We run the unnamed code with HSE06 at several values of the share of N replaced by C until the volume per atom of NbN (WC type) lies within 0.04 Å³ of 10.99 Å³. The setup permits runs at 0, 25, 50, 75 and 100 %. No intermediate or further settings enter the calculation.

At 75 %, the first calculation yields 11.18 Å³. We are above the target and do not yet know the direction, so we probe 50 %. The result is 10.97 Å³.

With this result inside the tolerance around the target of 10.99 Å³, the search concludes after two runs. We interpolate between the runs and find 10.99 Å³ at about 52.4 %.